Target: a density of 5.076 g/cm³ for CrSi2 (P6_422), within 0.006 g/cm³. To get there, the biaxial strain in the (0001) plane is changed and each run is calculated in SevenNet with SevenNet-0. We can set up runs at -2.25, -1.5, -0.75 and 0 % and at no other setting.

Starting at 0 %, the calculation gives 5.036 g/cm³. Current value too low. As stretching a crystal usually lowers its density, −0.75 % is the setting to try now. It gives 5.073 g/cm³. Target reached, and the search ends after two runs.